## Dependence of the density of KF (rock salt) on pressure, with a search for a set value

Calculations with PBE in ABINIT serve to establish the pressure at which KF (rock salt) attains a density of 3.08 g/cm³, within 0.03 g/cm³. The available runs are restricted to the settings 0, 4, 8 and 12 GPa.

A first calculation at 8 GPa gives 2.90 g/cm³. It is known that pressure raises the density. With the present value too low, the appropriate next setting is 12 GPa, and it gives 3.07 g/cm³. This lies within the tolerance, and the search is complete after two runs.